# Search over biaxial strain in the (001) plane for a prescribed density of GaIn3N4 (C2/m)

Calculations with PBEsol in VASP 6.6.1 are carried out at several settings of biaxial strain in the (001) plane in order to determine where the density of GaIn3N4 (C2/m) reaches 8.16 g/cm³, within 0.02 g/cm³. Runs can be carried out at -1.6, -0.8, 0, +0.8 and +1.6 % only.

The first run, at 0 %, gives 8.25 g/cm³.

At this stage the result is too high. It is known that stretching a crystal usually lowers its density. The search therefore moves to +0.8 %, where the calculated value is 8.17 g/cm³. As this lies within the tolerance, the search terminates here.